Finding the strain along [11-20] under uniaxial stress that gives GaInSeS (R3m) a chosen density

Our task is to find the strain along [11-20] under uniaxial stress at which GaInSeS (R3m) has a density of 4.858 g/cm³, within 0.007 g/cm³. Calculations with PBE+D3(BJ), run in VASP, will answer it. We can carry out runs at -3, -1.5, 0, +1.5 and +3 % and at no other settings.

We begin at +3 % and obtain 4.793 g/cm³.

So far the value is too low. Physics gives a clear hint here: stretching a crystal usually lowers its density. Following that hint, we move to 0 % and obtain 4.857 g/cm³. This is within the tolerance, and the search ends here after two runs.